Searching magnesium vacancies for a chosen defect formation energy

This example searches 10 magnesium vacancies for a defect formation energy of 1.353 eV, within 0.300 eV. Using VASP with PBE, we calculate the candidates one by one. The table below lists the outward shift of the neighbours of each candidate, taken from earlier calculations.

```json
[
  {"candidate": "MgZnO2", "crystal structure": "Pmc2_1", "defect": "Mg vacancy, cell of 31 atoms", "mean outward shift of neighbours (Å)": 0.25},
  {"candidate": "Mg2CoO4", "crystal structure": "spinel", "defect": "Mg vacancy, cell of 27 atoms", "mean outward shift of neighbours (Å)": 0.14},
  {"candidate": "Mg4TeSeS2", "crystal structure": "P3m1", "defect": "Mg vacancy (next to 3 S and 1 Te), cell of 31 atoms", "mean outward shift of neighbours (Å)": -0.02},
  {"candidate": "MgTi2MnO6", "crystal structure": "R3", "defect": "Mg vacancy, cell of 39 atoms", "mean outward shift of neighbours (Å)": 0.17},
  {"candidate": "MgMnS2", "crystal structure": "Cm", "defect": "Mg vacancy, cell of 31 atoms", "mean outward shift of neighbours (Å)": 0.11},
  {"candidate": "MgZnGeO4", "crystal structure": "I2_12_12_1", "defect": "Mg vacancy, cell of 27 atoms", "mean outward shift of neighbours (Å)": 0.12},
  {"candidate": "MgCdS2", "crystal structure": "P3m1", "defect": "Mg vacancy, cell of 35 atoms", "mean outward shift of neighbours (Å)": 0.08},
  {"candidate": "Mg3Zn4O7", "crystal structure": "R3m", "defect": "Mg vacancy (site 2 of 3), cell of 41 atoms", "mean outward shift of neighbours (Å)": 0.33},
  {"candidate": "Li3Mg2", "crystal structure": "C2/m", "defect": "Mg vacancy, cell of 34 atoms", "mean outward shift of neighbours (Å)": -0.08},
  {"candidate": "Mg2Cd3O5", "crystal structure": "C2/m", "defect": "Mg vacancy, cell of 29 atoms", "mean outward shift of neighbours (Å)": 0.25}
]
```

Since earlier results for magnesium vacancies show that a larger outward shift of the neighbours mostly goes with a higher defect formation energy, we can use the outward shift of the neighbours to guide the choice. We begin with the Mg vacancy in MgCdS2. Its defect formation energy comes out as 5.848 eV. This is above the target. A smaller outward shift of the neighbours should help. The Mg vacancy in Li3Mg2 has an outward shift of the neighbours of -0.08 Å, and its result is 0.632 eV. A straight line through the last two results puts the target at an outward shift of the neighbours of about -0.06 Å. Of the remaining candidates, the Mg vacancy in Mg4TeSeS2 comes nearest, with -0.02 Å, and gives 4.521 eV. After three runs, it is worth taking stock. The rule behind the search, together with the values computed so far, places the wanted outward shift of the neighbours between -0.08 Å and -0.02 Å. None of the candidates left to try has a value in that interval, so the search stops at this point. Of the crystals computed, the Mg vacancy in Li3Mg2 came closest, at 0.632 eV.